At which biaxial strain in the (0001) plane does the band gap of ScInO3 (R-3) reach 4.509 eV, within 0.009 eV? This is answered by calculations with HSE06 in VASP. The structures used here come from an earlier relaxation with PBEsol. Calculations are available only at the following settings: -1, -0.5, 0, +0.5 and +1 %.

The search starts at +1 %. The result there is 4.457 eV.

Since the first run sat at the end of the available range and fell short of the target, the remaining candidates all lie on one side. 0 % is taken next and yields 4.551 eV.

The last two results, joined by a straight line, meet the target at about +0.45 %. At +0.5 %, the available setting closest to this, the result is 4.506 eV.

The result lies within the tolerance of the target value, and the search stops after three runs.